Let us ask at what thickness of a film with (001) faces the mean nearest-neighbour distance of ScN (rock salt) equals 2.190 Å, allowing a tolerance of 0.004 Å. The answer comes from calculations with PBEsol, made in Quantum ESPRESSO 7.5. For this question the available settings are 4.5, 9, 13.5 and 18 Å, and the answer must be drawn from among them.

A first calculation at 4.5 Å yields 2.114 Å.

The first run used a setting at one end of the available range, and its value came out too low. Only the settings on one side of it therefore remain, and the next is 13.5 Å, which gives 2.192 Å. That is within the tolerance, and the search stops here.